**Screening crystals of space group Cmcm for a target shear modulus**

In this protocol the shear modulus of 15 crystals of space group Cmcm is calculated one crystal after the other with PET-OMAD-S in UPET until one of them reaches 82.17 GPa within 5.00 GPa.

The table below gives, for each candidate, the mean nearest-neighbour distance obtained in earlier calculations.

```json
[
  {"candidate": "ZrTiSi", "mean nearest-neighbour distance (Å)": 2.628},
  {"candidate": "YSi", "mean nearest-neighbour distance (Å)": 2.702},
  {"candidate": "ZrPt", "mean nearest-neighbour distance (Å)": 2.750},
  {"candidate": "SrPb", "mean nearest-neighbour distance (Å)": 3.269},
  {"candidate": "Sn", "mean nearest-neighbour distance (Å)": 2.822},
  {"candidate": "InI", "mean nearest-neighbour distance (Å)": 3.202},
  {"candidate": "AlWB", "mean nearest-neighbour distance (Å)": 2.159},
  {"candidate": "AlMoB", "mean nearest-neighbour distance (Å)": 2.149},
  {"candidate": "CdSO4", "mean nearest-neighbour distance (Å)": 1.612},
  {"candidate": "Zn2PdPt", "mean nearest-neighbour distance (Å)": 2.630},
  {"candidate": "NbSi", "mean nearest-neighbour distance (Å)": 2.505},
  {"candidate": "ScSi", "mean nearest-neighbour distance (Å)": 2.582},
  {"candidate": "InCl", "mean nearest-neighbour distance (Å)": 2.830},
  {"candidate": "Li2CrO4", "mean nearest-neighbour distance (Å)": 1.747},
  {"candidate": "InBr", "mean nearest-neighbour distance (Å)": 2.991}
]
```

Earlier results for crystals of space group Cmcm show that those with a larger mean nearest-neighbour distance mostly have a lower shear modulus, and this guides the choice of the next candidate.

The calculation for ZrTiSi, the first candidate, yields 67.81 GPa.

This is too low, so the next candidate should have a smaller mean nearest-neighbour distance. We choose ScSi, whose mean nearest-neighbour distance is 2.582 Å, and obtain 69.78 GPa.

Since the result lies below the target, we turn to a crystal with a smaller mean nearest-neighbour distance, namely NbSi at 2.505 Å. It gives 82.13 GPa.

This lies within the tolerance around the target of 82.17 GPa, so this crystal is the one sought, found after three runs.